## Finding the biaxial strain in the (010) plane that gives Al2InAs2P (Imm2) a chosen density

I tried to determine the biaxial strain in the (010) plane at which Al2InAs2P (Imm2) reaches a density of 3.84 g/cm³, allowing a deviation of 0.01 g/cm³. All runs were done with PBE in VASP. The settings available to me were -2.4, -1.2, 0, +1.2 and +2.4 %, and no others.

My first run, at 0 %, gave 3.97 g/cm³. Because stretching a crystal usually lowers its density, and my value was too high, I tried +2.4 % next and obtained 3.84 g/cm³. Because this result is within the tolerance of the target, I did not need any further runs.